We go through 13 crystals that contain copper one at a time, computing the maximum zone-centre phonon frequency without LO shift with PBE in VASP 6.6.1, until one lands within 30.00 cm⁻¹ of 559.58 cm⁻¹. The mean nearest-neighbour distances of the candidates come from earlier calculations and are listed below.

| candidate | structure | mean nearest-neighbour distance (Å) |
|---|---|---|
| Cu3Pd | Cu3Au type | 2.631 |
| Cu2Pt | CdI2 type | 2.587 |
| Zn2CuAg | P4/mmm | 2.621 |
| KCuH3 | I4/mcm | 1.849 |
| CuAg3O2 | R-3m | 1.967 |
| Zr4CuHg | P4/mmm | 3.001 |
| CuCl | zinc blende | 2.350 |
| Li7Cu2N3 | R-3m | 1.989 |
| CuRu3 | P4/mmm | 2.657 |
| LiCuBrCl | R3m | 2.392 |
| SrCuSb | half-Heusler | 2.953 |
| CuBr | zinc blende | 2.479 |
| Cu2PbPN | P4/mmm | 2.259 |

Earlier results for crystals that contain copper show that those with a larger mean nearest-neighbour distance mostly have a lower maximum zone-centre phonon frequency without LO shift. This guides the choice of candidates.

The calculation for Zr4CuHg, our first pick, gives 193.62 cm⁻¹.

The result lies below the target. Next is CuRu3, whose mean nearest-neighbour distance is smaller (2.657 Å), and it yields 229.37 cm⁻¹.

We need a higher value and turn to CuCl, with a smaller mean nearest-neighbour distance of 2.350 Å. It returns 133.20 cm⁻¹.

CuCl breaks the expected trend and moves the value away from the target. We note that the mean nearest-neighbour distance is not everything and continue. Since the value is too low, we try CuAg3O2, which has a smaller mean nearest-neighbour distance (1.967 Å). Result: 627.77 cm⁻¹.

From the last two results, a straight line places the target at a mean nearest-neighbour distance of about 2.020 Å. Li7Cu2N3, with 1.989 Å, lies closest and yields 790.87 cm⁻¹.

The value for Li7Cu2N3 drifts away from the target. The mean nearest-neighbour distance guides the search only in part, and we proceed. Since the value is too high, we try Cu2PbPN, which has a larger mean nearest-neighbour distance (2.259 Å). Result: 564.63 cm⁻¹.

This is the crystal we want, and the search ends.